The goal is the strain along [010] under uniaxial stress at which Zr2Hf3S10 (C2/m) has a density of 5.301 g/cm³, to within 0.007 g/cm³. Each run uses PBE+D3(BJ) in VASP 6.6.1. Only -1, 0, +1 and +2 % are open to calculation.

A first calculation at 0 % gives 5.317 g/cm³. So far the result is too high. We know that stretching a crystal usually lowers its density. That points to +1 %, which gives 5.283 g/cm³. The search ends without a match. The target, 5.301 g/cm³, lies between the results for 0 % and +1 %, and both miss the tolerance. Closest: 0 %, giving 5.317 g/cm³. Linear interpolation puts the target near +0.5 %.